I am searching 14 crystals of four elements for an effective hole mass of 0.773 mₑ, within 0.040 mₑ, calculating one candidate at a time with PBEsol in SIESTA 5.4.2.

I collected the band gap of the candidates from earlier calculations:

| candidate | structure | band gap (eV) |
|---|---|---|
| ZrSiGeN4 | I2_12_12_1 | 2.543 |
| ScInCdO4 | R3m | 1.229 |
| AlGaTlP3 | Imm2 | 0.971 |
| Ba2SrTi3O9 | P4mm | 1.785 |
| MgZnSiO4 | Imma | 3.134 |
| ZnCd3SeS3 | R3m | 1.194 |
| Mg2Zn3Te3Se2 | R3m | 0.767 |
| ScTaPb2O6 | Amm2 | 2.581 |
| ZnSnAsP | I2_12_12_1 | 0.356 |
| TiSnPb2O6 | Fm-3m | 2.464 |
| LaYAl2O6 | Fm-3m | 3.052 |
| Al3Ga2Sb4As | Imm2 | 0.471 |
| LuYSe2F2 | R-3m | 1.615 |
| Al5GaIn2As8 | I-4m2 | 1.062 |

From what I have seen before for crystals of four elements, the band gap and the effective hole mass tend to rise together. I pick candidates on that basis.

1. Candidate 1 is ScTaPb2O6. Result: 0.538 mₑ.
2. Too low. I moved to LaYAl2O6, whose band gap is larger (3.052 eV), and got 0.781 mₑ.

This is within tolerance, so the search ends here after two runs.